# Tuning the density of AlGa3P4 (P-43m) by share of P replaced by As

At which share of P replaced by As does the density of AlGa3P4 (P-43m) reach 4.3 g/cm³, within 0.1 g/cm³? Calculations with r2SCAN+D3(BJ) in GPAW answer this. The available settings are limited to 0, 25, 50, 75 and 100 %.

The run at 100 % comes first and gives 4.9 g/cm³. With the extreme setting, the first result was too high. The search therefore continued on the one remaining side with 50 %, which gave 4.3 g/cm³. The target of 4.3 g/cm³ is met within the tolerance, and the search is complete.